Of 12 point defects in crystals that contain molybdenum, one was sought with a change in volume per atom of 1.024 %, within 0.090 %. The change in volume per atom was calculated candidate by candidate, using PBE+D3(BJ) in GPAW. The table below records the distance to the site's neighbours of the candidates, taken from earlier calculations.

```json
[
  {"candidate": "WMo3Se8", "crystal structure": "P-6m2", "defect": "Sc-doped, cell of 36 atoms", "mean distance to neighbours (Å)": 2.618},
  {"candidate": "VMoS4", "crystal structure": "P-3m1", "defect": "4.17% P", "mean distance to neighbours (Å)": 2.365},
  {"candidate": "WMoSe2S2", "crystal structure": "Pm", "defect": "25% Cl", "mean distance to neighbours (Å)": 2.527},
  {"candidate": "W2Mo2Se3S5", "crystal structure": "P3m1", "defect": "Sb-doped, cell of 36 atoms", "mean distance to neighbours (Å)": 2.734},
  {"candidate": "TaMoSe3S", "crystal structure": "P3m1", "defect": "16.7% As, +1% biaxial strain in the (0001) plane", "mean distance to neighbours (Å)": 2.718},
  {"candidate": "Nb2WMoS8", "crystal structure": "P3m1", "defect": "12.5% Ta", "mean distance to neighbours (Å)": 2.447},
  {"candidate": "ZrMoTeS3", "crystal structure": "P3m1", "defect": "Ta-doped, cell of 24 atoms", "mean distance to neighbours (Å)": 2.444},
  {"candidate": "MoSeS", "crystal structure": "P3m1", "defect": "I-doped, cell of 36 atoms", "mean distance to neighbours (Å)": 2.768},
  {"candidate": "WMo3Se5S3", "crystal structure": "P3m1", "defect": "6.67% As", "mean distance to neighbours (Å)": 2.527},
  {"candidate": "Mo4TeSeS6", "crystal structure": "P3m1", "defect": "P-doped, cell of 36 atoms", "mean distance to neighbours (Å)": 2.430},
  {"candidate": "W3MoTe5Se3", "crystal structure": "Pm", "defect": "As-doped, cell of 24 atoms", "mean distance to neighbours (Å)": 2.599},
  {"candidate": "ReMoSeS3", "crystal structure": "Pm", "defect": "16.7% Cl", "mean distance to neighbours (Å)": 2.725}
]
```

Among point defects in crystals that contain molybdenum, a larger distance to the site's neighbours had mostly gone with a larger change in volume per atom in earlier results. The search was steered by this.

Started with WMo3Se5S3 with 6.67% As, which gave -0.801 %. The last result was below the target. Next was Sb-doped W2Mo2Se3S5, chosen for its larger distance to the site's neighbours of 2.734 Å, and it gave 1.091 %. That matched the target of 1.024 % within the tolerance, and the search among crystals stopped here.